### The volume per atom of GaBAs2 (P-4m2) and the biaxial strain in the (001) plane needed to reach a given value

Using PBE in VASP 6.6.1, we search for the biaxial strain in the (001) plane at which the volume per atom of GaBAs2 (P-4m2) equals 18.388 Å³ to within 0.050 Å³. Here the choice is limited: a run can be performed at -2, -1, 0, +1 and +2 %, and at no other setting.

At +2 %, the first calculation gives a value of 18.979 Å³. To correct a value that is too high, we use the fact that stretching a crystal usually gives it more volume. It points to +1 % as the next setting, for which we find 18.729 Å³. A straight line through the last two runs reaches the target at about -0.4 %. The nearest available setting is 0 %, which gives 18.477 Å³. The last step went in the right direction but not far enough, so we move further on, to -1 %. It gives 18.223 Å³. The search ends without a setting that hits the target. The results for the neighbouring settings -1 % and 0 % bracket 18.388 Å³, but neither lies within the tolerance. Interpolating linearly between them, the target would be reached at about -0.4 %, while the closest actual result is that of 0 %, 18.477 Å³.